# Matching a desired ionisation energy across films with (010) faces

The question here is which of 11 films with (010) faces has an ionisation energy of 5.24 eV, within 0.04 eV, with the ionisation energy calculated for one candidate at a time at the PBEsol level in VASP.

The table below lists the mean nearest-neighbour distance of each candidate, taken from earlier calculations.

| candidate | crystal structure | film | mean nearest-neighbour distance (Å) |
|---|---|---|---|
| Al2CdSnSb4(010) | Cm | 11.2 Å | 2.6924 |
| AlIn2As2P(010) | Imm2 | 12.5 Å | 2.4858 |
| Ga2InP3(010) | Imm2 | 11.8 Å | 2.3682 |
| AlBN2(010) | Cm | 5.3 Å | 1.5285 |
| AlGa2N3(010) | Imm2 | 4.7 Å | 1.8544 |
| Sc2Sb2Te5Se(010) | Cm | 4.0 Å | 2.7134 |
| GaInN2(010) | Cm | 15.1 Å | 1.9725 |
| AlInAsP(010) | Pm | 10.2 Å | 2.4317 |
| NbAlO4(010) | P2_12_12 | 9.9 Å | 1.8605 |
| Sb4Te5Se(010) | Cm | 8.5 Å | 2.7545 |
| Ge2SnN4(010) | P2_1/m | 8.0 Å | 1.8381 |

For films with (010) faces, earlier results show that the mean nearest-neighbour distance and the ionisation energy mostly move in opposite directions, with a larger mean nearest-neighbour distance usually coinciding with a lower ionisation energy, and the search made use of this.

The first calculation, for AlIn2As2P(010), returns 4.99 eV.

The value lies below the target, which points to a candidate whose mean nearest-neighbour distance is smaller. For Ga2InP3(010), with 2.3682 Å, the result is 5.28 eV.

This value matches the target of 5.24 eV within the tolerance, so this crystal is the one sought.